### Target maximum atomic spin moment within crystals of space group R32: candidate search

From 8 crystals of space group R32, a crystal with a maximum atomic spin moment of 3.512 μB, within 0.100 μB, is to be found. Candidates are calculated singly with PBE in Quantum ESPRESSO. Values of mean nearest-neighbour distance already calculated for the candidates are collected in the following table.

| candidate | mean nearest-neighbour distance (Å) |
|---|---|
| TiCrO3 | 1.9914 |
| TiFeO3 | 1.9905 |
| CrFeO3 | 1.9541 |
| LiFeC2O6 | 1.4679 |
| KCuBi2O6 | 2.0998 |
| Fe6TeSe5 | 2.4769 |
| ScFeO3 | 2.0287 |
| Sc2TiBiO6 | 2.0068 |

In choosing among the candidates, use is made of the observation that, for crystals of space group R32, a larger mean nearest-neighbour distance mostly goes with a smaller maximum atomic spin moment.

The first candidate is Sc2TiBiO6, with a maximum atomic spin moment of 0.249 μB.

The result is too low. CrFeO3, whose mean nearest-neighbour distance is smaller at 1.9541 Å, follows and gives 3.463 μB.

The search among the crystals ends here, since this one fulfils the condition.